## Finding the pressure that gives Ti3Co3Si2Ge (P-62m) a chosen lattice parameter c

At what pressure does the lattice parameter c of Ti3Co3Si2Ge (P-62m) reach 3.642 Å, to within 0.006 Å? We answer this with calculations using LDA in CP2K 2026.2. We can carry out runs at 0, 3, 6 and 12 GPa and at no other settings.

The first run, at 0 GPa, gives 3.688 Å. So far the value is too high. Physics gives a clear hint here: pressure usually shortens the lattice parameters. Following that hint, we move to 6 GPa and obtain 3.657 Å. The result has moved towards the target without reaching it, so we go further, to 12 GPa, and find 3.629 Å. Linear interpolation between 6 GPa and 12 GPa suggests the target of 3.642 Å would be reached at about 9.2 GPa, but that is not one of the available settings. Neither 6 GPa nor 12 GPa lands within the tolerance. The closer one is 12 GPa, which gives 3.629 Å.